**Searching crystals that contain aluminium for a given effective hole mass**

The question here is which of 11 crystals that contain aluminium reaches an effective hole mass of 0.218 mₑ, within 0.040 mₑ. Candidates are calculated one after the other with optB88-vdW, using VASP 6.6.1. The crystal structures had been relaxed with PBEsol before these calculations were made. Listed below is the band gap for each candidate, known from calculations carried out earlier.

```
candidate          band gap (eV)
Al5InSb6 (Pmm2)             1.00
ScAlO3 (R3c)                4.76
YAl2Ga2InN6 (Cm)            1.66
Al5As3P2 (R3m)              1.39
Sc2AlGaO6 (P-6m2)           3.27
ScAlN2 (Pna2_1)             2.58
Al5In3Sb8 (Cm)              0.66
Al5InAs6 (Pmm2)             1.30
Al5In3P8 (Cm)               1.56
LuYAl2O6 (P4/mmm)           3.02
AlIn3P4 (P-43m)             1.18
```

The choice of candidates is guided by earlier results for crystals that contain aluminium. In these, a larger band gap has mostly come with a larger effective hole mass. First, Al5InAs6 is calculated. Its effective hole mass is 0.384 mₑ. The last result is too high, so a crystal with a smaller band gap is next: Al5InSb6, whose band gap is 1.00 eV. It gives 0.169 mₑ. Drawing a straight line through the last two points gives a band gap of roughly 1.07 eV for the target, and the nearest remaining candidate, AlIn3P4 (1.18 eV), yields 0.220 mₑ. This is the crystal that was looked for, found after three runs.